**Choosing a crystal with a set band gap from a group of crystals that contain beryllium**

Among 9 crystals that contain beryllium, the aim was to find one with a band gap of 2.61 eV, within 0.10 eV. Each candidate was calculated separately with HSE06 in VASP 6.6.1. Before the search, the formation energy of each candidate was collected from earlier calculations:

```
candidate           formation energy (eV/atom)
MgZn2BeTe4 (P3m1)                        -0.64
BeCu2GeTe2Se2 (C2)                       -0.38
NaBeBi (P6_3/mmc)                        -0.08
Be2SiGeAs3P (P1)                         -0.31
Be2SiSnSb2As2 (P1)                       -0.12
ZnBeS2 (Pmc2_1)                          -1.03
ZnBeGeSnP4 (Aem2)                        -0.22
ZnBeSe2 (I-42d)                          -0.89
Be2SiGeAs2P2 (P1)                        -0.34
```

For crystals that contain beryllium, earlier results had shown that a higher formation energy mostly went with a smaller band gap. The next candidate was chosen with this in mind.

First, NaBeBi was calculated, giving a band gap of 1.29 eV. To bring the value up, a candidate with a lower formation energy was needed. The choice was Be2SiGeAs2P2, at -0.34 eV/atom, and its result was 1.38 eV. The value was too low. The next candidate therefore had a lower formation energy: MgZn2BeTe4, with -0.64 eV/atom, which gave 2.59 eV. This identified the crystal that had been sought, so no more candidates were checked.